Here is our question. At which pressure does the density of ZrWSi2 (Pmmm) reach 9.35 g/cm³, within 0.02 g/cm³? We answer it with LDA calculations in GPAW. Keep in mind that only a few settings are available. They are 0, 3, 6 and 9 GPa.

Let us start with 3 GPa. The result is 9.07 g/cm³.

The current value is too low. Here the physics helps, since pressure raises the density. The next setting is therefore 9 GPa. It gives 9.35 g/cm³.

The result is close enough to the target of 9.35 g/cm³. We can stop the search now.